## On the strain along [0001] under uniaxial stress at which Al3Ni2 (R-3m) attains a prescribed mean nearest-neighbour distance

The question is at which strain along [0001] under uniaxial stress the mean nearest-neighbour distance of Al3Ni2 (R-3m) reaches 2.500 Å, to within 0.001 Å. Calculations with VASP 6.6.1 at the PBE level are used to answer it. Calculations are, however, available only at -1, 0, +1 and +2 %, so the answer must be drawn from these settings alone.

The first run, at -1 %, gives 2.494 Å.

Because stretching a crystal usually moves its atoms apart, a value that is too low indicates which side of the range to explore. The next run, at +1 %, yields 2.506 Å.

Drawing a straight line through the two most recent results, one expects the target at roughly 0.0 %. At 0 %, the nearest available setting, the value is 2.500 Å.

The target of 2.500 Å is thereby met to within the tolerance, and the search stops here.